Out of 10 crystals that contain lead, one with a band gap of 1.6 eV is sought, within 0.1 eV. Each candidate is calculated in turn with PBE+rVV10L in VASP. The table below gives the mean nearest-neighbour distance of every candidate, taken from earlier calculations.

| candidate | structure | mean nearest-neighbour distance (Å) |
|---|---|---|
| Pb4As | I4/mmm | 3.242 |
| Si4Ge4PbC | R3m | 2.320 |
| Pb2TeSe | P3m1 | 3.029 |
| PbTiO3 | cubic perovskite | 2.137 |
| HfTiPb2O6 | P4/mmm | 2.151 |
| SnPb3Se4 | Pm-3m | 3.066 |
| TiSnPb2O6 | P4/mmm | 2.146 |
| Ba3Hf2PbO9 | P4/mmm | 2.276 |
| PbAs2Te2Se2 | R-3m | 2.873 |
| PbAs2Te2O2 | R-3m | 2.583 |

For crystals that contain lead, earlier results show that the band gap is mostly smaller where the mean nearest-neighbour distance is larger. This helps in choosing which candidate to try. The first calculation, for Ba3Hf2PbO9, gives 0.7 eV. The result is below the target. A crystal with a smaller mean nearest-neighbour distance is next, PbTiO3 at 2.137 Å, and it gives 1.6 eV. That matches the target of 1.6 eV, so this is the crystal sought. The search stops here.